Which of the crystals of three elements has the maximum zone-centre phonon frequency without LO shift we want?

The task is to find, among 12 crystals of three elements, a crystal whose maximum zone-centre phonon frequency without LO shift is 354.9 cm⁻¹ within 20.0 cm⁻¹. I run PBEsol in the unnamed plane-wave code for one candidate after another.

Before starting, I list the mean nearest-neighbour distance of the candidates, which earlier calculations have already provided.

| candidate | structure | mean nearest-neighbour distance (Å) |
|---|---|---|
| Hg2TeSe | R3m | 2.695 |
| GaInGe | P6_3/mmc | 2.762 |
| TaNb3Se8 | Cmmm | 2.527 |
| MgZn2Te3 | Cm | 2.652 |
| LiInSe2 | I-42d | 2.544 |
| ZnSiO3 | R-3 | 1.817 |
| Cs2OsBr6 | Fm-3m | 2.760 |
| W2MoSi6 | Fmmm | 2.589 |
| Al2Ga3N5 | R3m | 1.916 |
| Ga5InP6 | Cm | 2.365 |
| InCuSe2 | I-42d | 2.449 |
| Ga3B2Sb5 | R3m | 2.433 |

I choose the candidates using a trend from earlier results: among crystals of three elements, the maximum zone-centre phonon frequency without LO shift is mostly lower where the mean nearest-neighbour distance is larger.

I start with MgZn2Te3. The calculation gives 285.5 cm⁻¹. Since the value is too low, I move to LiInSe2, whose mean nearest-neighbour distance is smaller at 2.544 Å. The result is 351.0 cm⁻¹. It matches the target of 354.9 cm⁻¹ within the tolerance, so this is the crystal I was looking for.